Which of the films with (11-20) faces has the wanted ionisation energy

Of 9 films with (11-20) faces, one is sought whose ionisation energy is 5.277 eV, within 0.080 eV. Runs use PBEsol in VASP, one candidate after another.

The table lists the band gap for each candidate, taken from earlier calculations.

\begin{tabular}{lrrr}
\hline
candidate & crystal structure & film & band gap (eV) \\
\hline
PbS(11-20) & NiAs type & 12.2 Å & 0.6 \\
BaAgAs(11-20) & P6\_3/mmc & 9.1 Å & 0.5 \\
In2TlP3(11-20) & P3m1 & 4.2 Å & 1.5 \\
AlGaInAs3(11-20) & P3m1 & 10.3 Å & 0.8 \\
Ag2BrCl(11-20) & R-3m & 7.9 Å & 1.0 \\
Si3Ge(11-20) & R3m & 7.8 Å, H-capped & 1.1 \\
YCuTe2(11-20) & P3m1 & 8.6 Å & 1.1 \\
CaScTlN2(11-20) & R3m & 5.1 Å & 1.2 \\
Cd2TeSe(11-20) & P3m1 & 4.5 Å & 2.2 \\
\hline
\end{tabular}

In earlier results for films with (11-20) faces, the ionisation energy was mostly higher where the band gap was larger. This rule, limited to films with (11-20) faces, informs the selection. First candidate: PbS(11-20). It gives 4.337 eV. That is too low, so next comes a crystal with a larger band gap: CaScTlN2(11-20), at 1.2 eV. It gives 3.730 eV. The result for CaScTlN2(11-20) moved away from the target, against the rule of thumb. So band gap is not all that counts. The search continues. Since the value is too low, Cd2TeSe(11-20) is chosen for its larger band gap of 2.2 eV. Its result is 5.718 eV. Too high. The next candidate should have a smaller band gap, so In2TlP3(11-20) (1.5 eV) is tried. It gives 5.281 eV. This is the crystal that was looked for, so the search ends here.